Searching crystals that contain nitrogen for a given formation energy

Let's find a crystal among 9 crystals that contain nitrogen whose formation energy is −1.096 eV/atom, within 0.080 eV/atom. We run the unnamed code with PBEsol on one candidate at a time. Earlier calculations give us the mean nearest-neighbour distance of every candidate, as listed here:

```
candidate,structure,mean nearest-neighbour distance (Å)
In6PN5,P31m,2.19
HfTi3N4,Cmmm,2.13
Fe4N,P-43m,1.75
Y3Sc4N7,R3m,2.31
Mn3BN3,P4/mmm,1.76
YSc3Ga2N6,P3m1,2.21
MgMoN2,P6_3/mmc,2.12
Cd3BN3,P4/mmm,1.89
Zr2VN3,I4/mmm,2.15
```

For crystals that contain nitrogen, earlier results suggest that a larger mean nearest-neighbour distance mostly goes with a lower formation energy. That tells us which candidate to try. We begin with HfTi3N4. The calculation gives −1.887 eV/atom. With the value below the target, Cd3BN3 is tried next for its smaller mean nearest-neighbour distance of 1.89 Å. The result is 0.167 eV/atom. The result exceeds the target. The next choice, MgMoN2, has a larger mean nearest-neighbour distance of 2.12 Å and gives −1.042 eV/atom. So this crystal is the one we wanted, and we are done.